Finding the pressure that gives Ca3NCl3 (Pm-3m) the right mean nearest-neighbour distance

The aim here is to find the pressure at which the mean nearest-neighbour distance of Ca3NCl3 (Pm-3m) reaches 2.6446 Å, within 0.0010 Å. Calculations with PBEsol in ABINIT 10.8.3 provide the answer. Because runs can only be performed at 0, 0.5, 1 and 2 GPa, the question comes down to choosing among these settings.

Starting at 0 GPa, the calculation returns 2.6606 Å. So far the result is too high. Physics offers a guide here: pressure usually brings the atoms closer together. Following that hint, the next run uses 0.5 GPa and yields 2.6527 Å. A linear estimate from the last two runs points to roughly 1.01 GPa, so the next run uses the nearest available setting, 1 GPa, and yields 2.6452 Å. This is within the tolerance of the target value, so no further runs are needed.